# Worked example: the pressure at which MnCo3Ni (R3m) reaches a given lattice parameter a

We wish to know the pressure at which the lattice parameter a of MnCo3Ni (R3m) comes to 2.440 Å, give or take 0.003 Å. Calculations with PET-OMat-S, carried out in UPET, will settle the question. We are restricted to the settings 0, 2, 4 and 6 GPa, since runs are possible at these and at no others.

At 0 GPa the calculation gives 2.481 Å.

Our value is too high at this stage. Since pressure usually shortens the lattice parameters, the next setting to try is 2 GPa, and it gives 2.466 Å.

From a linear estimate, about 5.5 GPa should hit the target. The closest available setting is 6 GPa, and its result is 2.426 Å.

Drawing a straight line through the two most recent results, we expect the target near 4.6 GPa. We therefore run at 4 GPa, the closest setting to hand, and obtain 2.440 Å.

We are within the tolerance, so the search is complete.